Searching crystals of space group P4/mmm for a given density

I look for a density of 8.2 g/cm³, within 0.3 g/cm³, among 11 crystals of space group P4/mmm. The calculations are done with MACE-MPA-0 in MACE, one crystal at a time. The following table gives the mean atomic mass of the candidates, which is known beforehand.

\begin{tabular}{lr}
\hline
candidate & mean atomic mass (u) \\
\hline
WMo & 139.9 \\
Gd2YSbC & 107.4 \\
CdHgS2 & 94.3 \\
CdSnSe2 & 97.3 \\
NbWSi4 & 64.8 \\
HfGa5Co & 83.7 \\
La2YAl3O9 & 39.4 \\
ZnCdCu2O4 & 46.1 \\
Ba2NbRuO6 & 56.5 \\
RuW & 142.5 \\
VAlCo2 & 48.9 \\
\hline
\end{tabular}

Earlier results tell me that, for crystals of space group P4/mmm, the density mostly follows the mean atomic mass. This guides which candidate I try next. My first choice is CdSnSe2, with a result of 6.3 g/cm³. Since the value lies below the target, I choose a crystal with a higher mean atomic mass. This is Gd2YSbC (107.4 u), which gives 7.4 g/cm³. Too low, then. I move to WMo, whose mean atomic mass is higher at 139.9 u, and get 14.7 g/cm³. I was aiming for 8.2 g/cm³. By the guiding rule and what I have computed, the mean atomic mass of the crystal I am after should lie between 107.4 u and 139.9 u. None of the remaining candidates sits in that interval, so I end the search. The closest was Gd2YSbC, at 7.4 g/cm³.